Task: find the volume per atom at which Sn (Pm-3m) has a pressure of 3.9 GPa, within 0.5 GPa. The runs use BLYP in the unnamed code. The available settings are 28.131, 29.409, 30.688, 31.966, 34.524 and 35.803 Å³, and no others.

The calculation at 30.688 Å³ comes first. It gives 1.8 GPa.

The value so far is too low. We know that a smaller volume means a higher pressure. So the next setting is 28.131 Å³. It gives 6.4 GPa.

A linear estimate from the last two runs gives about 29.5 Å³. The closest setting we can use is 29.409 Å³. The result is 3.9 GPa.

The value lies within the tolerance, so we stop.